Finding the strain along [1-100] under uniaxial stress that gives CoPdO2 (R-3m) a chosen density

At what strain along [1-100] under uniaxial stress does the density of CoPdO2 (R-3m) reach 8.19 g/cm³, within 0.01 g/cm³? We answer this with calculations using PBEsol in VASP. Only the following settings are available for runs: -4.5, -3, -1.5 and 0 %.

Starting at 0 %, we find 8.13 g/cm³. The value so far is too low. Since stretching a crystal usually lowers its density, the next setting should be -1.5 %. The run at -1.5 % gives 8.19 g/cm³. The value falls within the tolerance, so no further runs are needed. In all, the search took two runs.